## A target work function among films that contain oxygen

The question is which of 12 films that contain oxygen has a work function of 3.3 eV, within 0.1 eV. The work function is calculated one candidate at a time with r2SCAN in the unnamed plane-wave code. The table below gives the mean nearest-neighbour distance of each candidate, taken from earlier calculations.

| candidate | crystal structure | film | mean nearest-neighbour distance (Å) |
|---|---|---|---|
| ZrTi2N2O(110) | I4mm | 8.7 Å | 2.0998 |
| TiIrO4(100) | – | 10 Å, O at the surface | 1.9104 |
| Li2VO2F(100) | C2/m | 8.8 Å | 1.9146 |
| CuO(101) | P4_2/mmc | 12.8 Å | 1.8829 |
| TiNb3O8(010) | Cmmm | 3.5 Å | 1.9482 |
| Ba2YCu3O6(101) | P4/mmm | 11.1 Å | 2.0170 |
| Sr2CoCu2S2O2(100) | I4/mmm | 5.7 Å | 2.2244 |
| SrCu2O3(100) | Cmmm | 5.9 Å | 2.0028 |
| NbO(110) | – | 8 Å, Nb at the surface | 2.0615 |
| Sr2Ca2BiSbO(100) | I4mm | 7.1 Å | 2.7375 |
| Ba6Pd5Pb4O15(100) | – | 10 Å, Pb at the surface | 2.1870 |
| CsSeO4(001) | I4_1/amd | 3.6 Å | 1.9383 |

For films that contain oxygen, earlier results link the mean nearest-neighbour distance and the work function. Where the mean nearest-neighbour distance is larger, the work function is mostly smaller. This guides the selection.

The first candidate is CsSeO4(001). Its work function comes out as 7.7 eV. The target is lower than this result. A candidate with a larger mean nearest-neighbour distance is therefore chosen. Sr2Ca2BiSbO(100), at 2.7375 Å, gives 3.3 eV. The tolerance is met by this crystal. The search took two runs in total.